# Tuning the mean nearest-neighbour distance of CdS (zinc blende) by pressure

The aim is to find the pressure that brings the mean nearest-neighbour distance of CdS (zinc blende) to 2.5184 Å, within 0.0010 Å. Each run is a PET-MAD-S 1.6 calculation in UPET. For reference, the available settings are 0, 0.5, 1 and 2 GPa, and no others.

The first run, at 0 GPa, gives 2.5447 Å. The current value is too high. From physics, pressure usually brings the atoms closer together, so the search steps to 0.5 GPa. This gives 2.5378 Å.

A linear estimate based on the two most recent runs points to about 1.91 GPa. Running at the nearest setting, 2 GPa, gives 2.5184 Å. This falls within the tolerance, so the search is complete.